## Uniaxial stress of Ge2Sb2Te5 (P-3m1) as a function of strain along [11-20] under uniaxial stress

The runs below seek the strain along [11-20] under uniaxial stress at which Ge2Sb2Te5 (P-3m1) has a uniaxial stress of -1.254 GPa, within 0.100 GPa. All of them were carried out with optB88-vdW in CP2K 2026.2. The settings available for runs are -2, -1, +1 and +2 %, and each run uses exactly one of them.

At +1 %, the starting point, the calculation yields 0.539 GPa. The result up to here was too high. Given that more stretching needs more tensile stress, the appropriate next setting was -2 %, and it gave -1.188 GPa. With this the search was complete, since the result is within the tolerance.